The biaxial strain in the (001) plane at which GaP (zinc blende) reaches a target band gap

We look for the biaxial strain in the (001) plane that brings the band gap of GaP (zinc blende) to 2.16 eV within 0.02 eV, calculating with HSE06@PBE in GPAW. Lattice and atomic positions were taken from an earlier relaxation carried out with PBE. The possible settings for a run are limited to 0, +0.8, +1.6 and +2.4 %, so the answer has to be found among these values.

Starting at 0 %, the result is 2.30 eV.

The value obtained at the extreme setting used first is too high. This leaves only the settings on one side to be examined, beginning with +0.8 %, for which the calculation gives 2.17 eV. This value satisfies the tolerance, so the protocol stops at this point.